Looking through crystals of space group R3m that contain phosphorus for the target bulk modulus

This search covers 15 crystals of space group R3m that contain phosphorus. The aim is a bulk modulus of 70.71 GPa, within 1.00 GPa, calculated with PET-OMAD-S+D3(BJ) in UPET, one crystal after another. For each candidate, the mean nearest-neighbour distance is already known from earlier calculations. The table collects these values.

| candidate | mean nearest-neighbour distance (Å) |
|---|---|
| Al2AsP | 2.371 |
| Ga3In2P5 | 2.381 |
| WPBr | 2.472 |
| Al4InP5 | 2.360 |
| Ga5In2P7 | 2.356 |
| Al5As2P3 | 2.365 |
| GaAlP2 | 2.339 |
| Al4In3As4P3 | 2.457 |
| AlIn4Sb3P2 | 2.618 |
| Al5AsP4 | 2.355 |
| In5SbP4 | 2.543 |
| AsPTe2Se | 2.710 |
| AsP | 2.410 |
| Zn2PBr | 2.331 |
| Al2Ga3As2P3 | 2.362 |

Among crystals of space group R3m that contain phosphorus, a larger mean nearest-neighbour distance mostly goes with a lower bulk modulus, according to earlier results. The search uses this to pick candidates.

In5SbP4 goes first, with a bulk modulus of 62.84 GPa. Below target, so a smaller mean nearest-neighbour distance is next: WPBr (2.472 Å) gives 69.13 GPa. A straight line through the last two results puts the target at a mean nearest-neighbour distance of about 2.454 Å. Of the candidates left, Al4In3As4P3 comes nearest (2.457 Å) and gives 70.92 GPa. This crystal fits 70.71 GPa, so the search closes after three runs.